Target formation energy for VMo3Te8 (Pm): search over share of Te replaced by S

The aim is to find the share of Te replaced by S at which the formation energy of VMo3Te8 (Pm) reaches -0.309 eV/atom, within 0.030 eV/atom. This is determined by calculations with r2SCAN+D3(BJ) in VASP 6.6.1. Runs can be performed at 0, 37.5, 50, 75 and 100 %, and at no other setting.

The search starts at 37.5 %, with a result of -0.516 eV/atom. Too low so far. The direction cannot be inferred from a single run, so the next run is at 0 %, with a result of -0.308 eV/atom. This lies within the tolerance of the target value, and the search ends here. Between the runs, the interpolated setting for exactly -0.309 eV/atom is about 0.2 %.